Biaxial strain in the (100) plane required for a target in-plane stress in NbPd3 (I4/mmm)

Search over biaxial strain in the (100) plane for NbPd3 (I4/mmm). Goal: in-plane stress -2.67 GPa ± 0.50 GPa. Each run uses PET-OMat-S in UPET. The available settings are limited to -2.4, -1.2, +1.2 and +2.4 %.

The search begins at +1.2 %, with a result of 2.53 GPa. The value is too high. Since more stretching needs more tensile stress, the next setting is -2.4 %, which gives -5.99 GPa. By a linear estimate the target lies at about -1.0 %. The next run is at the nearest available setting, -1.2 %: -2.78 GPa. The target was -2.67 GPa. This result is within tolerance, and the search stops here.